Dependence of the mean nearest-neighbour distance of YFeCu (Imma) on biaxial strain in the (001) plane

Calculations with CHGNet 0.3.0, carried out in the chgnet package, are used to find the biaxial strain in the (001) plane that brings the mean nearest-neighbour distance of YFeCu (Imma) to 2.7306 Å, within 0.0040 Å. The data cover the settings -2, -1, 0, +1 and +2 % and no others.

At 0 %, the starting point, the result is 2.6979 Å. The value so far is too low. Since stretching a crystal usually moves its atoms apart, the next setting is +2 %, on the side this points to. It gives 2.7283 Å. With that, the result lies within the tolerance, and the search stops after two runs.